### Worked example: choosing among crystals that contain hafnium by density of states near the Fermi level

Using MS2 calculations in VASP 6.6.1, one crystal at a time, we look among 11 crystals that contain hafnium for a density of states near the Fermi level of 0.486 states/eV per atom, within 0.040 states/eV per atom.

We start from what earlier calculations have already established, namely the mean nearest-neighbour distance of each candidate, given in the table that follows.

| candidate | structure | mean nearest-neighbour distance (Å) |
|---|---|---|
| Zr2HfNb2N5 | I4mm | 2.2226 |
| ZrHfN2 | P4/mmm | 2.2660 |
| HfN | wurtzite | 2.1028 |
| LuHf | WC type | 3.1977 |
| Hf2TiC3 | P-3m1 | 2.2509 |
| MgHf | WC type | 3.0013 |
| ZrHf | WC type | 3.1323 |
| HfV | WC type | 2.8139 |
| HfTaVN3 | P3m1 | 2.1544 |
| Hf2TaC3 | P-3m1 | 2.2637 |
| ZrHf | Cmmm | 3.0679 |

To guide the choice, we use what earlier results for crystals that contain hafnium show, namely that a larger mean nearest-neighbour distance usually comes with a higher density of states near the Fermi level.

The first candidate is Hf2TiC3, and its density of states near the Fermi level comes out as 0.132 states/eV per atom. We are below the target and therefore move to a larger mean nearest-neighbour distance. For HfV, at 2.8139 Å, we find 0.732 states/eV per atom. This is too high, so we turn to a crystal with a smaller mean nearest-neighbour distance: ZrHfN2, whose mean nearest-neighbour distance is 2.2660 Å. It gives 0.298 states/eV per atom. Having completed three runs, we can state the outcome of the exercise. The rule of the search, read against the results obtained, requires a mean nearest-neighbour distance between 2.2660 Å and 2.8139 Å if the crystal is to reach 0.486 states/eV per atom. Since none of the remaining candidates has a mean nearest-neighbour distance in that range, the search stops here without a match, the nearest result being 0.298 states/eV per atom for ZrHfN2.